The question addressed here is at which biaxial strain in the (001) plane the density of ZrC (rock salt) reaches 6.74 g/cm³, within 0.02 g/cm³, and it is answered by LDA calculations in CP2K. Calculations are available only at -1.5, 0, +1.5 and +3 %, so the answer can be given only in terms of these settings.

A first calculation at 0 % gives a value of 6.89 g/cm³.

The value obtained so far is too high, and since stretching a crystal usually lowers its density, the next run was placed at +1.5 %, which gave 6.73 g/cm³.

With this value inside the tolerance, the search is complete, having taken two runs in total.